We have 9 crystals that contain tungsten to choose from. We want one with a Debye temperature of 503.2 K, give or take 8.0 K. Each candidate is calculated in turn with PET-OMat-S in UPET 0.3.1.

First, the volume per atom of every candidate. Earlier calculations give these values:

```
candidate  structure  volume per atom (Å³)
WSeO6           P2_1                  13.6
NbNiWSi6        I4mm                  13.7
WMo3            P2/m                  15.9
WGeO5           Amm2                  13.0
TaW4Mo3           Pm                  16.5
WB2           P6/mmm                   8.9
NiPd2WSi2       P3m1                  13.7
Nb3W5            R32                  17.3
TiWSi4          Amm2                  14.2
```

To choose, we use what earlier results show for crystals that contain tungsten. Those with a larger volume per atom mostly have a lower Debye temperature.

1. The first candidate is NbNiWSi6. Its Debye temperature comes out as 477.0 K.
2. This is too low, so we go to a crystal with a smaller volume per atom. That is WGeO5, with 13.0 Å³. Its result is 502.6 K.

It meets the target within the tolerance. We have found our crystal.